Target: a shear modulus of 53 GPa for LiF (rock salt), tolerance 1 GPa. Variable: share of Li replaced by Na. Calculations: PBEsol in VASP. Calculations can be carried out for 0, 25, 75 and 100 % only, and at no other setting.

The first run, at 100 %, gives 32 GPa. First run at an extreme setting: value too low. Remaining settings are all on one side. Next run: 25 %, result 45 GPa. The result moved toward the target but did not reach it, so the search continues to 0 %, which gives 54 GPa. The result meets the target of 53 GPa within tolerance. The search ends after three runs. Interpolated between runs, the value would be exactly 53 GPa at roughly 2.8 %.